The formation energy of crystals that contain strontium and how to select by it

Using MACE-MPA-0 calculations in MACE 0.3.16, one crystal at a time, we look among 12 crystals that contain strontium for a formation energy of -2.391 eV/atom, within 0.090 eV/atom.

We start from what earlier calculations have already established, namely the volume per atom of each candidate, given in the table that follows.

\begin{tabular}{lrr}
\hline
candidate & structure & volume per atom (Å³) \\
\hline
NaSr2AsCl2 & P-6m2 & 30.390 \\
Sr2SnPbO6 & Fm-3m & 14.845 \\
Sr2ZnPd2 & C2/c & 24.704 \\
Sr2TiIrO6 & P4/mbm & 12.450 \\
CsSrI2Cl & P4/mmm & 48.223 \\
Sr2TlCuO5 & P4/mmm & 14.116 \\
Sr2ZrHfO6 & Fm-3m & 14.485 \\
Sr3HfNb2O9 & Cmmm & 13.831 \\
SrLuGaO4 & I4mm & 12.597 \\
Sr3Sb4 & Fdd2 & 35.090 \\
SrSi2PbO6 & P4/mmm & 10.347 \\
SrHfAl2O6 & R32 & 10.506 \\
\hline
\end{tabular}

Earlier results for crystals that contain strontium show that those with a larger volume per atom mostly have a higher formation energy, and we use this to guide the choice among the candidates.

For Sr2TlCuO5, our first candidate, the result is -1.749 eV/atom.

Since the result is too high, we choose SrSi2PbO6, whose volume per atom of 10.347 Å³ is smaller. The calculation gives -2.380 eV/atom.

This crystal is therefore the one we were looking for.